The share of S replaced by Se is sought at which the mean nearest-neighbour distance of WS2 (R3m) reaches 2.41 Å, within 0.01 Å. This is answered by calculations with PBE+D3(BJ) in GPAW. The runs are limited to 0, 25, 50, 75 and 100 %.

The search is started at 75 %. The result is 2.47 Å. The value is too high. Which way to go cannot be told from one run. A second run at 50 % gives 2.45 Å. The last step went the right way, but not far enough. So 0 % is tried, further on. It gives 2.41 Å. At 0 %, 2.41 Å is obtained. This meets the target of 2.41 Å. In all, three runs were made.